### Finding the biaxial strain in the (010) plane at which MgGeO3 (Cmcm) reaches a given mean nearest-neighbour distance

Consider MgGeO3 (Cmcm). Calculations with r2SCAN in the unnamed plane-wave code are used to find the biaxial strain in the (010) plane at which its mean nearest-neighbour distance equals 1.9369 Å, to within 0.0020 Å. Only the settings -2, -1, 0, +1 and +2 % are open to calculation, so the search proceeds over this list alone.

Starting at 0 %, we find 1.9288 Å. At this stage the value is too low. It is known that stretching a crystal usually moves its atoms apart, and so the setting +2 % should bring the value closer to the target. The run gives 1.9441 Å. The straight line through the two latest runs meets the target at about +1.1 %. Taking the nearest available setting, +1 %, we find 1.9368 Å. That is close enough to 1.9369 Å to meet the tolerance, and the search is therefore finished.